The aim here is to find the biaxial strain in the (001) plane at which HfSnO4 (Cmmm) has a band gap of 2.167 eV, give or take 0.008 eV, using calculations with LDA in SIESTA. Any answer has to come from a short list, since runs are available at -2.25, -1.5, -0.75 and 0 % and nowhere in between.

The first run, at 0 %, gives 2.111 eV.

The search began at an extreme setting, and the result came out too low. That leaves settings on one side only. Trying -0.75 % next gives 2.170 eV. That lies within the tolerance, and no further runs are needed.